Among 10 sheets that contain sulfur, I searched for one with an electron affinity within 0.1 eV of 3.9 eV, calculating the candidates one at a time with PBE+D3(BJ) in GPAW. I start from the band gaps obtained in earlier calculations, which the table below gives for each candidate.

| candidate | form | band gap (eV) |
|---|---|---|
| MoS2 | turned 180°, S over S | 1.54 |
| SI2O6 | single layer | 2.14 |
| In2S3 | turned 180°, S over S | 0.96 |
| ZrSeS | turned 180°, Se over Zr | 0.55 |
| Ga3SeS2 | single layer | 2.21 |
| HfPtS4 | single layer | 0.82 |
| ZrTi2SnS8 | single layer | 0.37 |
| Bi2Te2S | turned 180°, Te over Te | 0.75 |
| Pt3SnSe6S2 | single layer | 0.87 |
| GaS | turned 180°, S over S | 2.24 |

For sheets that contain sulfur, earlier results indicate that a larger band gap mostly goes with a smaller value of electron affinity, and I chose the candidates with this in mind.

For the first candidate, In2S3, the electron affinity is 5.9 eV.

Since the result is too high, the next candidate has a larger band gap. I chose GaS (2.24 eV), which gives 3.9 eV.

I therefore take this crystal as the answer to the search, after two runs in total.